## The strain normal to the plane of Ni2PdPtSi4 (Pm) as a function of biaxial strain in the (001) plane

The aim here is to find the biaxial strain in the (001) plane at which the strain normal to the plane of Ni2PdPtSi4 (Pm) reaches −2.0 %, within 0.2 %. The calculations use MACE-MPA-0 in MACE. The settings available for the runs were -2, -1, +1 and +2 %, and no others.

At +1 %, the first calculation gives −1.1 %. The value so far is too high. Since a crystal that is stretched in a plane usually gets thinner across it, the next setting should lie on the side that corrects this, so we try +2 %, which gives −2.1 %. Since the result now agrees with the target within the tolerance, no further runs are needed.